**A screen of crystals that contain indium by longitudinal speed of sound**

Among 10 crystals that contain indium, one was sought with a longitudinal speed of sound of 3.958 km/s, within 0.090 km/s. The PET-OMAD-S calculations, run in UPET 0.3.1, took one candidate at a time. The known mean atomic mass of the candidates is shown in the following table.

| candidate | structure | mean atomic mass (u) |
|---|---|---|
| AlGaIn3As3P2 | Cm | 72.79 |
| GaIn3Cd2O8 | R-3m | 54.79 |
| MgIn4CdS8 | F-43m | 60.89 |
| Ga6InSb7 | R3m | 98.96 |
| In2AsP | Imma | 83.88 |
| Zn2GaIn3O8 | R-3m | 48.07 |
| In4Cu | Ccce | 104.57 |
| Al2In2Sb3As | Pm | 90.48 |
| In3SbAs2 | P3m1 | 102.68 |
| InPO4 | I4_1/amd | 34.96 |

The choice of candidates drew on a pattern seen earlier in crystals that contain indium: where the mean atomic mass was higher, the longitudinal speed of sound was mostly lower.

1. The search began with In4Cu, which gave 2.800 km/s.
2. The result fell short, so a crystal with a lower mean atomic mass came next. In2AsP, at 83.88 u, gave 4.131 km/s.
3. Fitting a straight line to the two latest results gave a mean atomic mass of about 86.57 u. The nearest remaining candidate, Al2In2Sb3As with 90.48 u, yielded 3.949 km/s.

With that result, the search had found its crystal after three runs.